Task: among 12 crystals of space group I-42d, find one with a minimum direct gap of 0.87 eV (tolerance 0.06 eV). Method: LDA, in Quantum ESPRESSO, one candidate per run. Structures: relaxed with r2SCAN before these calculations.

Already available for all candidates is the mean atomic mass:

| candidate | mean atomic mass (u) |
|---|---|
| CdSiP2 | 51 |
| LiInS2 | 46 |
| ZnGeP2 | 50 |
| MgHgS2 | 72 |
| MgHgSe2 | 96 |
| AlCuSe2 | 62 |
| NaInS2 | 50 |
| GaAlAs2 | 62 |
| Zn2SeS | 60 |
| CuBSe2 | 58 |
| GeO2 | 35 |
| InAgS2 | 72 |

In earlier results for crystals of space group I-42d, the minimum direct gap is mostly smaller where the mean atomic mass is higher. This is used to select among the candidates. The first candidate is InAgS2. Its minimum direct gap: 0.18 eV. Too low. Next candidate, lower in mean atomic mass: Zn2SeS (60 u), with 1.42 eV. Since the last result is too high, the next candidate has a higher mean atomic mass: AlCuSe2, at 62 u, giving 0.83 eV. This meets the target of 0.87 eV, so the search ends with this crystal.